# Te (P3_121) and biaxial strain in the (0001) plane: a step-by-step search for a wanted mean nearest-neighbour distance

In this example we want to find the biaxial strain in the (0001) plane at which the mean nearest-neighbour distance of Te (P3_121) comes to 2.9648 Å, within 0.0002 Å. We answer this with calculations using PBEsol+D3 in SIESTA 5.4.2. Only -0.75, 0, +0.75 and +1.5 % are available as settings for the runs, and any answer must be chosen from among them.

A first run at +0.75 % gives us 2.9641 Å. So far the result is too low. With only one point we do not know which way the setting should move, so a second run at 0 % follows, giving 2.9647 Å. That result is close enough to the target, 2.9648 Å, and the search ends after two runs.